### Screening crystals that contain selenium for a target minimum direct gap

The search covers 12 crystals that contain selenium. Sought: a minimum direct gap of 2.28 eV within 0.05 eV, calculated with r2SCAN+D4 in VASP 6.6.1, one candidate per run. Before these calculations, each structure was relaxed with PBE+D3(BJ). Known in advance for all candidates: the mean atomic mass.

\begin{tabular}{lrr}
\hline
candidate & structure & mean atomic mass (u) \\
\hline
GaBiTeSe2 & R3m & 112.85 \\
Ga3InSe2S2 & P3m1 & 68.26 \\
InBiSe3 & R3m & 112.14 \\
Al2Ga2Se3S & P3m1 & 57.80 \\
Al4TeSeS2 & P3m1 & 47.33 \\
Ga3InTeSe3 & P3m1 & 86.06 \\
Li2Be2SeC & P4mm & 20.48 \\
GaInSeS & Pm & 73.89 \\
Ga2SeS & P3m1 & 62.62 \\
GaSe & P6\_3mc & 74.35 \\
Ga3InSe4 & P3m1 & 79.98 \\
InSbSe3 & R3m & 94.70 \\
\hline
\end{tabular}

For crystals that contain selenium, mean atomic mass and minimum direct gap have mostly moved in opposite directions in earlier results: a higher mean atomic mass, a smaller minimum direct gap. Candidates are picked accordingly. For InSbSe3, calculated first, the result is 0.61 eV. Being below the target, this result points to a crystal with a lower mean atomic mass. Li2Be2SeC, whose mean atomic mass is 20.48 u, gives 2.28 eV. That matches the target within tolerance. The search ends with this crystal.